For Na2La2Ti3O10 (I4/mmm), the aim is a minimum direct gap of 2.247 eV, within 0.010 eV. The question is what biaxial strain in the (001) plane gets there, and PBEsol calculations in Quantum ESPRESSO 7.5 answer it. Runs are possible at 0, +1.5, +3 and +4.5 %, and at no other settings.

To begin with, a calculation at +3 % yields 2.094 eV. Since the result falls short and one run cannot tell the direction, another run at +1.5 % is made. The result is 2.167 eV. The last two points, joined by a straight line, suggest about -0.1 %. Taking the nearest setting, 0 %, the result is 2.243 eV. Close enough: the search is complete.